This entry records the search for a crystal, among 11 crystals of space group P4/mmm, with a density of 5.484 g/cm³, within 0.300 g/cm³. The density is calculated with PBEsol in GPAW, one candidate at a time.

The mean atomic mass of each candidate is already known and is listed below.

```
candidate   mean atomic mass (u)
Ba2ZrSnSe6                  95.8
Ga2NiPt                     98.3
Al5Co                       32.3
Rb2AuSbI6                  125.1
K2CdHgCl6                   60.4
HfRuN2                      76.9
Li4In2SbAs                  56.8
MnW                        119.4
NaLiH2                       8.0
GaTlTe2                    132.3
SrSc2HfO6                   45.2
```

The search is guided by earlier results for crystals of space group P4/mmm: in these, a higher mean atomic mass is mostly accompanied by a higher density. The search begins with K2CdHgCl6, for which the calculated density is 3.589 g/cm³. With the value too low, Ba2ZrSnSe6 is chosen next for its higher mean atomic mass of 95.8 u. The calculation returns 5.529 g/cm³. The result is within the tolerance, and the search ends with this crystal.